The aim here is to identify, among 9 crystals that contain aluminium, a crystal whose minimum direct gap equals 1.58 eV within 0.09 eV. Candidates are calculated one after another with PBEsol in VASP.

Earlier calculations provide the mean nearest-neighbour distance for every candidate, as given in the following table.

<table>
<tr><th>candidate</th><th>mean nearest-neighbour distance (Å)</th></tr>
<tr><td>YSc2AlO6 (R3)</td><td>2.00</td></tr>
<tr><td>Sc2AlN3 (R3)</td><td>2.01</td></tr>
<tr><td>Al2InAsP2 (Cm)</td><td>2.41</td></tr>
<tr><td>Y6AlInN8 (P-42m)</td><td>2.15</td></tr>
<tr><td>YAl2Ga3N6 (P-4m2)</td><td>1.96</td></tr>
<tr><td>AlGaInP3 (Cm)</td><td>2.39</td></tr>
<tr><td>Al2In2Sb3As (Pmm2)</td><td>2.65</td></tr>
<tr><td>CaAlTlN2 (Cm)</td><td>2.18</td></tr>
<tr><td>TaNbAl2O8 (C2)</td><td>1.85</td></tr>
</table>

Among crystals that contain aluminium, a larger mean nearest-neighbour distance has in earlier results mostly gone together with a smaller minimum direct gap. The search draws on this tendency. YAl2Ga3N6 is calculated first and gives 1.73 eV. This result is too high, so a crystal with a larger mean nearest-neighbour distance is taken next: YSc2AlO6, with a mean nearest-neighbour distance of 2.00 Å. It gives 4.46 eV. Against the expected tendency, YSc2AlO6 lies further from the target than before. The mean nearest-neighbour distance evidently does not determine the outcome on its own, and the search proceeds. Being too high, this value points to a crystal with a larger mean nearest-neighbour distance. Al2In2Sb3As, with 2.65 Å, is calculated next and gives 0.32 eV. On a linear estimate, the target should be met at a mean nearest-neighbour distance near 2.45 Å. Al2InAsP2, with a mean nearest-neighbour distance of 2.41 Å, is the nearest of the remaining crystals and gives 1.59 eV. With this value, the crystal meets the target of 1.58 eV and the search is complete after four runs.